We want the strain along [0001] under uniaxial stress that brings the mean nearest-neighbour distance of MoN (P6_3mc) to 2.1558 Å, with a tolerance of 0.0004 Å. To find it, we run calculations with PBE in VASP at several settings. The available settings are limited to 0, +0.75, +1.5 and +2.25 %.

At +2.25 %, the first calculation gives 2.1582 Å. The current value is too high, and stretching a crystal usually moves its atoms apart. Both together point to +1.5 % as the next setting. Running it gives 2.1560 Å. We are within the tolerance now, and the search stops.